On the surface energy of films with (11-20) faces and the choice of a crystal with a set value

The question is which of 12 films with (11-20) faces has a surface energy of 0.826 J/m², within 0.080 J/m². The surface energy is calculated with PBEsol in GPAW, one candidate at a time. Values of the mean nearest-neighbour distance from earlier calculations are available for all candidates and are given in the table.

| candidate | crystal structure | film | mean nearest-neighbour distance (Å) |
|---|---|---|---|
| TaN(11-20) | WC type | 4.4 Å | 2.1056 |
| Be2GaCo4Ge(11-20) | R-3m | 7.7 Å | 2.3122 |
| InTlS2(11-20) | R-3m | 3.8 Å | 2.6192 |
| AlGa2As2P(11-20) | P3m1 | 4.0 Å | 2.3631 |
| PtTe2(11-20) | CdI2 type | 6.1 Å | 2.6108 |
| Y2SO2(11-20) | P-3m1 | 5.6 Å | 2.2889 |
| CdSnAs2(11-20) | R-3m | 7.9 Å | 2.7063 |
| BaSi2(11-20) | P6/mmm | 10.2 Å | 2.7240 |
| CaAl2Si2(11-20) | P-3m1 | 6.2 Å | 2.5797 |
| VGaC2(11-20) | R3m | 6.5 Å | 1.8754 |
| In2SbAs(11-20) | P3m1 | 6.7 Å | 2.6693 |
| CuAuSn2(11-20) | P-3m1 | 4.2 Å | 2.6047 |

In earlier results for films with (11-20) faces, the surface energy mostly falls as the mean nearest-neighbour distance rises, and this relation guided which candidate came next.

A calculation for TaN(11-20), the first candidate, yields 3.537 J/m². The result lies above the target, and the search moves to a larger mean nearest-neighbour distance. For BaSi2(11-20) (2.7240 Å) the calculation yields 0.488 J/m². A linear estimate from the two latest results places the target near a mean nearest-neighbour distance of 2.6554 Å. The nearest remaining crystal is In2SbAs(11-20) (2.6693 Å), which yields 0.436 J/m². For In2SbAs(11-20), the value went in the opposite direction to that expected, so the mean nearest-neighbour distance alone does not determine the outcome. As the value is below the target, CaAl2Si2(11-20) is chosen next for its smaller mean nearest-neighbour distance of 2.5797 Å, and it gives 1.056 J/m². According to a linear estimate, the target corresponds to a mean nearest-neighbour distance of about 2.6129 Å. The candidate closest to this among those left is PtTe2(11-20) (2.6108 Å), with a result of 0.808 J/m². Its result meets the target of 0.826 J/m² within the tolerance, which identifies it as the crystal sought.